Question: at what biaxial strain in the (001) plane is the strain normal to the plane of TaWMo2P4 (Pmm2) equal to 1.5 %, within 0.1 %? Method: PBE calculations with VASP 6.6.1. Keep in mind that runs can be done at -1.6, -0.8, +0.8 and +1.6 % and nowhere in between.

At -0.8 %, the first result is 0.7 %.

Because a crystal that is stretched in a plane usually gets thinner across it, a value that is too low points to -1.6 %. That run gives 1.4 %. The result is within the tolerance, so no more runs are needed. The search took two runs.